Which of 12 films with (110) faces that contain tin has a work function of 4.47 eV, within 0.03 eV? Candidates are calculated one at a time with r2SCAN in the unnamed plane-wave code. Earlier calculations provide the mean nearest-neighbour distance for every candidate. The following table collects these values.

<table>
<tr><th>candidate</th><th>crystal structure</th><th>film</th><th>mean nearest-neighbour distance (Å)</th></tr>
<tr><td>CuSn4(110)</td><td>Ccce</td><td>8.3 Å</td><td>2.63</td></tr>
<tr><td>IrSnSe(110)</td><td>P2_1/c</td><td>8.6 Å</td><td>2.48</td></tr>
<tr><td>MgNi2Sn(110)</td><td>Heusler</td><td>8.6 Å</td><td>2.57</td></tr>
<tr><td>ScAuSn(110)</td><td>half-Heusler</td><td>20.7 Å</td><td>2.77</td></tr>
<tr><td>W3Si3Ge2Sn(110)</td><td>–</td><td>14 Å, Sn at the surface</td><td>2.59</td></tr>
<tr><td>Mn5Al3Co10Sn2(110)</td><td>–</td><td>10 Å, Sn at the surface</td><td>2.42</td></tr>
<tr><td>ThPdSn(110)</td><td>half-Heusler</td><td>11.9 Å</td><td>2.83</td></tr>
<tr><td>Al2Ni3Sn(110)</td><td>–</td><td>12 Å, Sn at the surface</td><td>2.46</td></tr>
<tr><td>ZrPtSn(110)</td><td>half-Heusler</td><td>13.6 Å</td><td>2.71</td></tr>
<tr><td>Al2Ni3Cu3Sn(110)</td><td>–</td><td>12 Å, Sn at the surface</td><td>2.44</td></tr>
<tr><td>Al2Cu3Sn10(110)</td><td>–</td><td>8 Å, Al at the surface</td><td>2.62</td></tr>
<tr><td>BeSnSb2(110)</td><td>I-42d</td><td>6.4 Å</td><td>2.51</td></tr>
</table>

Among films with (110) faces that contain tin, a larger mean nearest-neighbour distance mostly goes with a smaller work function. This is known from earlier results. We use it to choose the next candidate.

For ZrPtSn(110), the first candidate, the work function is 4.18 eV. Too low a result calls for a smaller mean nearest-neighbour distance. The candidate Al2Cu3Sn10(110), at 2.62 Å, gives 4.30 eV. Drawing a straight line through the last two results gives a mean nearest-neighbour distance near 2.49 Å. IrSnSe(110), with a mean nearest-neighbour distance of 2.48 Å, is the nearest candidate left and yields 5.20 eV. A linear estimate from the last two results places the target near a mean nearest-neighbour distance of 2.59 Å. The closest remaining candidate is W3Si3Ge2Sn(110), at 2.59 Å, which gives 4.47 eV. The crystal therefore meets the target. No further candidates were examined.